Memo: which of the crystals of two elements meets the wanted density

Goal: among 9 crystals of two elements, find one with a density of 4.04 g/cm³ within 0.40 g/cm³. The density is computed with PBE+TS in VASP 6.6.1 for one candidate after another.

Known values of the mean atomic mass for all candidates:

| candidate | structure | mean atomic mass (u) |
|---|---|---|
| GaP | wurtzite | 50 |
| GaAs | zinc blende | 72 |
| TiC | WC type | 30 |
| HfC | rock salt | 95 |
| CoO | WC type | 37 |
| FeO | rock salt | 36 |
| TaN | NiAs type | 97 |
| AlCl | rock salt | 31 |
| BaS | rock salt | 85 |

Among crystals of two elements, a higher mean atomic mass has mostly gone with a higher density in earlier results, so I chose the next candidate on that basis.

The first calculation, for GaAs, gives a density of 5.14 g/cm³. Since the result is above the target, I picked a crystal with a lower mean atomic mass: GaP, at 50 u. It gives 4.05 g/cm³. That is within tolerance of the target, so this is the crystal the search was for.